Among 8 crystals of space group P3m1, we look for a minimum direct gap of 2.39 eV. Anything within 0.10 eV will do. The minimum direct gap comes from r2SCAN calculations in VASP, done for one candidate after another. A note on structures. These were relaxed with PBEsol before the calculations here.

Below is the known mean atomic mass of each candidate.

```
candidate   mean atomic mass (u)
YScGaN3                    40.93
GaIn3As2P2                 78.25
MgZnCd2Se4                 78.80
MgZnCd2Te4                103.11
CuAgB2H8                   16.76
MgZnCd2S4                  55.34
ZnHgSe2                   105.98
AlGa2BN4                   29.16
```

We can use a trend seen in crystals of space group P3m1. Those with a higher mean atomic mass mostly have a smaller minimum direct gap. Our first calculation is for AlGa2BN4. It gives 3.48 eV. Above the target, so the next candidate should have a higher mean atomic mass. GaIn3As2P2, at 78.25 u, gives 0.42 eV. Draw a straight line through the last two results. It puts the target at a mean atomic mass of about 46.65 u. Of the candidates left, YScGaN3 comes nearest, at 40.93 u. It gives 2.23 eV. After three runs, the search stops here. The results so far and the search rule point to a mean atomic mass between 29.16 u and 40.93 u. None of the untried candidates has a value in that range. The closest result was that of YScGaN3, at 2.23 eV.